The goal is a mean nearest-neighbour distance of 2.0190 Å for Zr2HfTiO8 (Pm), within 0.0004 Å. We vary the biaxial strain in the (001) plane and calculate with PET-MAD-S 1.6 in UPET. Calculations are available only at -2.4, -1.2, 0, +1.2 and +2.4 %.

The search begins at 0 %, with a result of 2.0157 Å. Too low so far. With one run, the way is unclear. We test -1.2 %, which gives 2.0183 Å. The value moved the right way but not far enough. Going on to -2.4 % gives 2.0192 Å. This is within the tolerance of the target, so the search stops. An interpolation between the runs places exactly 2.0190 Å at about -2.13 %.